Search for the share of Si replaced by Ge that gives ZrTi2NbSi4 (Pm) the wanted lattice parameter b

At which share of Si replaced by Ge does the lattice parameter b of ZrTi2NbSi4 (Pm) reach 3.7014 Å, within 0.0008 Å? This was determined with PBE calculations in CP2K. Runs are restricted to 0, 6.25, 12.5 and 25 %.

Starting at 25 %, the calculation yields 3.7207 Å. Here the opening run sat at a limit of the range and came out too high. The search therefore turns to the remaining side, where 6.25 % gives 3.7035 Å.

Moving in the same direction but further, to 0 %, yields 3.6995 Å. Between the adjacent settings 0 % and 6.25 % the results enclose 3.7014 Å without either lying within the tolerance. A linear estimate between them gives about 3.0 %. The closest of the computed results is 3.6995 Å, obtained for 0 %.